**Screening crystals of two elements for a target density**

The search covers 9 crystals of two elements for a density of 4.97 g/cm³, within 0.10 g/cm³. Each candidate is run separately with r2SCAN in VASP.

Each candidate's mean atomic mass is known beforehand and listed below.

| candidate | mean atomic mass (u) |
|---|---|
| CsBr (P6_3/mmc) | 106.41 |
| NaF (rock salt) | 20.99 |
| NbP2 (cubic Laves) | 51.62 |
| In2B (cubic Laves) | 80.15 |
| CaTi (CsCl type) | 43.97 |
| BAs (CsCl type) | 42.87 |
| Li2Rh (I4/mmm) | 38.93 |
| NaH (I4/mmm) | 12.00 |
| WP (Pnma) | 107.41 |

Earlier results for crystals of two elements show that a higher mean atomic mass mostly goes with a higher density, which guides the choice.

First up is BAs, at 5.65 g/cm³. The result is too high. Next comes Li2Rh, whose mean atomic mass is lower (38.93 u). It gives 5.03 g/cm³. This crystal is the one the search was looking for.